## The density of Co3NiSi8 (C2/m) as a function of the biaxial strain in the (001) plane

In this section I look for the biaxial strain in the (001) plane that brings the density of Co3NiSi8 (C2/m) to 4.902 g/cm³, within 0.005 g/cm³, with calculations done in CP2K at the PBE level. Only the settings -1, -0.5, 0, +0.5 and +1 % were available for the runs.

I started with a run at -1 %, which gives 4.984 g/cm³. It is known that stretching a crystal usually lowers its density. As the current value was too high, this pointed towards -0.5 %, and that run returned 4.962 g/cm³. A straight line through the last two runs reaches the target at about +0.86 %, so the next run was made at the nearest available setting, +1 %, which gives 4.893 g/cm³. Since the results at -0.5 % and +1 % lie on either side of the target, the next step is +0.5 %, which lies between them and gives 4.916 g/cm³. Neither +0.5 % nor +1 % meets the tolerance, although the target of 4.902 g/cm³ lies between their results and the two settings are neighbours. The closest result is 4.893 g/cm³, from +1 %. Drawing a straight line between both results gives about +0.80 % for the target.

The following table brings together each of these runs, listed in the order they were done.

```
strain (%)	density (g/cm³)
-1	4.984
-0.5	4.962
1	4.893
0.5	4.916
```